This section describes a search for the shear strain between [001] and [010] that brings the mean nearest-neighbour distance of ZrTi3Si4 (Pm) to 2.504 Å, within 0.001 Å. All runs use PBE in VASP. Calculations are available only at the following settings: 0, +0.75, +1.5 and +2.25 %.

Starting at 0 %, the value obtained is 2.518 Å. At the extreme setting used first, the computed value is too high. The remaining settings lie on a single side, and +0.75 % is taken next. It gives 2.513 Å.

From the last two points, a linear estimate puts the target at roughly +2.10 %. Using +2.25 %, the nearest available setting, the calculation gives 2.504 Å. This is sufficiently close to 2.504 Å, and the search concludes at this point.